Films with (11-20) faces screened for surface energy

Which of 14 films with (11-20) faces has a surface energy of 2.427 J/m², within 0.100 J/m²? The surface energy is calculated with PET-MAD-S 1.6 in UPET, one candidate at a time.

The table below lists the mean nearest-neighbour distance of every candidate, taken from earlier calculations.

| candidate | crystal structure | film | mean nearest-neighbour distance (Å) |
|---|---|---|---|
| Cd2PI(11-20) | R3m | 6.5 Å | 2.5518 |
| WMoC(11-20) | P3m1 | 4.6 Å | 2.0660 |
| AuPdSn2(11-20) | P-3m1 | 4.2 Å | 2.6782 |
| Y2ClF(11-20) | R3m | 7.4 Å | 2.4657 |
| GeSn2Te2Se(11-20) | P3m1 | 6.4 Å | 2.7309 |
| Zr2Rh2BiSb(11-20) | R3m | 6.8 Å | 2.6749 |
| NbMoCN(11-20) | P6_3mc | 7.3 Å | 2.0978 |
| Al2SbAs(11-20) | P3m1 | 8.4 Å | 2.4842 |
| Ti2C(11-20) | R-3m | 6.2 Å | 2.0438 |
| TiNbC2(11-20) | R-3m | 6.2 Å | 2.0674 |
| Zn2SeS(11-20) | P3m1 | 5.8 Å | 2.3194 |
| MgZn3CdSe5(11-20) | R3m | 6.1 Å | 2.4355 |
| Zr2Hf2N3(11-20) | R3m | 8.1 Å | 2.1469 |
| Zr2SeC(11-20) | R-3m | 6.9 Å | 2.3825 |

For films with (11-20) faces, earlier results indicate that the surface energy is mostly lower where the mean nearest-neighbour distance is larger. The choice of candidates follows this trend. Candidate 1, GeSn2Te2Se(11-20), yields 0.401 J/m². The result falls short of the target. Moving to a smaller mean nearest-neighbour distance, we take Zn2SeS(11-20) (2.3194 Å), which gives 0.457 J/m². To bring the value up, Ti2C(11-20) is chosen for its smaller mean nearest-neighbour distance of 2.0438 Å. It yields 3.178 J/m². Linear estimate from the last two results: a mean nearest-neighbour distance of about 2.1199 Å. Nearest remaining candidate: NbMoCN(11-20) (2.0978 Å). Result: 2.912 J/m². The last two results, on a straight line, place the target near a mean nearest-neighbour distance of 2.1963 Å. We take Zr2Hf2N3(11-20), the closest of the rest at 2.1469 Å, and obtain 2.440 J/m². The target of 2.427 J/m² is reached with Zr2Hf2N3(11-20), at 2.440 J/m², after five runs.